For CO2 (Pnma), the pressure is sought at which the lattice parameter c equals 3.61 Å within 0.01 Å. The search uses HSE06+D3 as implemented in VASP. The set of permitted settings is limited to 0, 0.5, 1, 1.5 and 2 GPa, and any run must use one of these.

A first calculation at 0 GPa returns 3.78 Å. It is known that pressure usually shortens the lattice parameters. With the present value too high, the search therefore moves to 1 GPa, which returns 3.66 Å. Fitting a straight line to the last two results puts the target at roughly 1.42 GPa. The closest setting that can be used is 1.5 GPa, and it gives 3.61 Å. That lies within tolerance of the target of 3.61 Å, and the search stops after three runs.